The aim is to identify which of 13 crystals that contain niobium has a Debye temperature of 771.04 K, within 20.00 K. The Debye temperature is calculated for one candidate at a time, using PET-OMAD-S in UPET. Each candidate is listed below together with its mean atomic mass, which is already known.

| candidate | structure | mean atomic mass (u) |
|---|---|---|
| Ti4NbN5 | R-3m | 35.44 |
| NbVC2 | Imma | 41.97 |
| Hf2Nb3N5 | R-3m | 70.57 |
| HfTiNb2C2N2 | P3m1 | 58.03 |
| Hf2Nb2CN3 | P4mm | 74.60 |
| NbAlCu2 | Heusler | 61.75 |
| Ta3NbC4 | Pmmm | 85.47 |
| NbVPC | R3m | 46.71 |
| NbAlC2 | P6_3mc | 35.98 |
| TiNb2N3 | Cmcm | 45.95 |
| TaNbW2 | P4/mmm | 160.38 |
| TiNb2B6 | R-3m | 33.17 |
| Nb4W2C3 | C2/m | 86.15 |

Among crystals that contain niobium, a higher mean atomic mass has mostly been found together with a lower Debye temperature in earlier results, and the search is directed accordingly.

For Hf2Nb2CN3, the first crystal considered, the calculation gives 558.04 K. Since the result falls short of the target, the next candidate should have a lower mean atomic mass. Ti4NbN5, at 35.44 u, is selected and yields 784.16 K. The value agrees with the target of 771.04 K within the tolerance, so this crystal is the one being looked for.